Which of 12 films with (11-20) faces has an ionisation energy of 6.03 eV within 0.05 eV? Candidates are calculated one after the other with PBEsol in GPAW 26.7.0. Values of band gap for each candidate, from earlier calculations, are listed below.

| candidate | crystal structure | film | band gap (eV) |
|---|---|---|---|
| ZnCdNCl(11-20) | R3m | 3.5 Å | 1.68 |
| Zn2Cd2TeS3(11-20) | – | 8 Å, Te at the surface | 2.18 |
| GaInN2(11-20) | P3m1 | 6.7 Å | 0.98 |
| MgZnTe2(11-20) | P3m1 | 4.4 Å | 2.83 |
| B2PN(11-20) | P3m1 | 5.8 Å | 0.82 |
| Tl2BrCl(11-20) | R-3m | 6.8 Å | 1.70 |
| In3Sb2As(11-20) | P3m1 | 4.5 Å | 1.18 |
| Mg4SiGe(11-20) | R-3m | 4.5 Å | 0.40 |
| MgGeO3(11-20) | R-3 | 5.0 Å | 2.69 |
| Zn2Si2Sb2AsP(11-20) | – | 8 Å, P at the surface | 0.37 |
| InBP2(11-20) | R3m | 7.3 Å | 0.54 |
| AlInAs2(11-20) | P3m1 | 4.1 Å | 1.86 |

Earlier results show that ionisation energies of films with (11-20) faces mostly rise with their band gaps. The choice of candidates follows this.

Zn2Si2Sb2AsP(11-20) is calculated first and gives 4.99 eV. Below target. Next is ZnCdNCl(11-20), with a larger band gap (1.68 eV). Result: 5.71 eV. A straight line through the last two results puts the target at a band gap of about 2.26 eV. Of the remaining candidates, Zn2Cd2TeS3(11-20) comes nearest (2.18 eV), and it gives 5.83 eV. The result falls short of the target. The next candidate has a larger band gap: MgGeO3(11-20) (2.69 eV), which gives 6.88 eV. Search status: closed, no match. Expected band gap of the wanted crystal: 2.18 eV to 2.69 eV, as inferred from the completed runs and the search rule. Untried candidates in this interval: none. Closest result: Zn2Cd2TeS3(11-20), with 5.83 eV.